Among 10 crystals of the ReO3 type, a crystal with a Young's modulus of 301 GPa, within 10 GPa, is sought. The candidates are calculated individually with PBEsol in VASP 6.6.1.

For each candidate, the mean nearest-neighbour distance has already been calculated. These values are as follows.

```json
[
  {"candidate": "BiF3", "mean nearest-neighbour distance (Å)": 2.26},
  {"candidate": "WSe3", "mean nearest-neighbour distance (Å)": 2.44},
  {"candidate": "YBr3", "mean nearest-neighbour distance (Å)": 2.75},
  {"candidate": "ReO3", "mean nearest-neighbour distance (Å)": 1.88},
  {"candidate": "ScF3", "mean nearest-neighbour distance (Å)": 2.01},
  {"candidate": "YCl3", "mean nearest-neighbour distance (Å)": 2.61},
  {"candidate": "Au3N", "mean nearest-neighbour distance (Å)": 2.12},
  {"candidate": "YF3", "mean nearest-neighbour distance (Å)": 2.17},
  {"candidate": "MoO3", "mean nearest-neighbour distance (Å)": 1.90},
  {"candidate": "TcO3", "mean nearest-neighbour distance (Å)": 1.86}
]
```

For crystals of the ReO3 type, previous results indicate that the Young's modulus is mostly lower where the mean nearest-neighbour distance is larger. The choice of candidates is guided accordingly.

The first candidate is TcO3, with a Young's modulus of 313 GPa.

The value lies above the target. Moving to a larger mean nearest-neighbour distance, the next choice is MoO3 (mean nearest-neighbour distance: 1.90 Å), with the result 298 GPa.

This crystal therefore meets the requirement, and the search concludes after two runs.